### Which of the crystals of three elements has the wanted degree of spin polarisation near the Fermi level

Which of 10 crystals of three elements has a degree of spin polarisation near the Fermi level of 78.27 %, within 3.00 %? We calculate the degree of spin polarisation near the Fermi level one candidate at a time with PBE in CP2K 2026.2. The structures were relaxed beforehand with LDA.

Known values of the mean atomic mass for the candidates:

```
candidate  structure  mean atomic mass (u)
CoRuAs        P4/nmm                    78
ScTa2Fe       P4/mmm                   116
MoSnO4          Cmmm                    46
Fe2CO           R-3m                    35
Fe3Ni3Pt2       P4mm                    92
HfTa2Fe       P4/mmm                   149
CrCuSe2          R3m                    68
ZrCr4N5       I4/mmm                    37
ZrTa2Fe       P4/mmm                   127
VAlO3            R3c                    25
```

For crystals of three elements, those with a higher mean atomic mass mostly have a lower degree of spin polarisation near the Fermi level. We use this to choose the next candidate.

1. We calculate CoRuAs first and get 24.07 %.
2. Below target. VAlO3 has a lower mean atomic mass, 25 u, and gives 100.00 %.
3. A line through the last two points suggests a mean atomic mass of roughly 40 u. Among those left, ZrCr4N5 is closest at 37 u and gives 60.27 %.
4. A straight line through the last two results puts the target at a mean atomic mass of about 32 u. Of the remaining crystals, Fe2CO comes nearest (35 u). It gives 79.26 %.

This crystal fits, and the search is done after four runs.